Which of these 11 films with (11-20) faces that contain nitrogen has an electron affinity of 4.317 eV, within 0.090 eV? We find out by running PBE in SIESTA on one candidate at a time. The geometry comes from another method: we relax each crystal structure with PBEsol before computing anything else.

Earlier calculations tell us the band gap of all the candidates. Let us write them down.

```
candidate            crystal structure                    film  band gap (eV)
B2PN(11-20)                        R3m                   7.2 Å          0.169
Al5Ga2In3N10(11-20)                  –  8 Å, Ga at the surface          1.385
In3AsPN(11-20)                    P3m1                   4.0 Å          1.697
ScGaN2(11-20)                     P3m1                   6.7 Å          2.111
ScAlInN3(11-20)                   P3m1                   7.8 Å          0.371
AlWN2(11-20)                      P3m1                   5.9 Å          0.352
Sc2AlGaN4(11-20)                  P3m1                   8.3 Å          2.212
Sc2Al5In3N10(11-20)                  –  8 Å, Sc at the surface          1.807
YAlInN3(11-20)                    P3m1                   9.7 Å          0.534
ScAlN2(11-20)                     P3m1                   5.0 Å          1.811
YScInN3(11-20)                    P3m1                  10.0 Å          1.012
```

For films with (11-20) faces that contain nitrogen, earlier results tell us something useful: when the band gap is larger, the electron affinity is mostly smaller. So we let the band gap steer the search.

We begin with YScInN3(11-20) and get 2.386 eV. Since we're below the target, we try B2PN(11-20), with its smaller band gap of 0.169 eV. It gives 4.732 eV. Fitting a straight line to the last two results, we land at a band gap of roughly 0.318 eV. Among those left, AlWN2(11-20) is closest with 0.352 eV, and it gives 3.364 eV. We stop the search at this point. Every result so far, read together with the search rule, points to a band gap from 0.169 eV to 0.352 eV. None of the remaining candidates sits in that interval. Of everything we computed, B2PN(11-20) comes closest with 4.732 eV.